**A search of crystals of space group P4/mmm for a specified density of states near the Fermi level**

We sought, among 12 crystals of space group P4/mmm, a crystal with a density of states near the Fermi level of 0.54 states/eV per atom to within 0.04 states/eV per atom. Candidates were calculated one after another with BLYP using SIESTA 5.4.2.

Below, each candidate is listed together with its known mean atomic mass.

\begin{tabular}{lr}
\hline
candidate & mean atomic mass (u) \\
\hline
La2ZnPd & 112.4 \\
Ca2NbSbO6 & 39.1 \\
Sr2ZrNbO6 & 45.5 \\
Sc2PI3 & 83.6 \\
HfIr & 185.4 \\
CoAgO2 & 49.7 \\
La2ZnAg & 112.8 \\
ZrHfN2 & 74.4 \\
HfWO4 & 71.1 \\
NbSnPb2O6 & 72.2 \\
Sr2NbSnO6 & 48.3 \\
La2ZnAu & 135.0 \\
\hline
\end{tabular}

Earlier results establish a tendency within crystals of space group P4/mmm: those with a higher mean atomic mass mostly have a higher density of states near the Fermi level. The candidates were chosen with this in mind.

We began with La2ZnAu, for which the density of states near the Fermi level is 0.97 states/eV per atom. To lower the result, we selected a crystal with a lower mean atomic mass: Sc2PI3, at 83.6 u. Its calculation yields 0.54 states/eV per atom. As this value matches the target within the tolerance, the search ends with this crystal, after two runs in total.